This search looks among 8 crystals of space group P4_12_12 for a band gap of 1.3 eV within 0.1 eV. Each candidate is calculated in turn with r2SCAN in VASP 6.6.1. Listed here is mean nearest-neighbour distance for the candidates, as found in earlier calculations.

| candidate | mean nearest-neighbour distance (Å) |
|---|---|
| GeS2 | 2.2076 |
| GeO2 | 1.7489 |
| GeSe2 | 2.3542 |
| PbH2 | 1.9400 |
| CdP4 | 2.2794 |
| TeO2 | 1.8851 |
| GeTe2 | 2.5927 |
| LiAlO2 | 1.8003 |

For crystals of space group P4_12_12, earlier results indicate that band gap mostly falls where mean nearest-neighbour distance is larger. The search uses this to pick candidates. A first calculation on TeO2 yields 3.4 eV. Since the result is above the target, CdP4 is chosen next for its larger mean nearest-neighbour distance of 2.2794 Å. Its result is 1.3 eV. Being within the tolerance, this crystal concludes the search.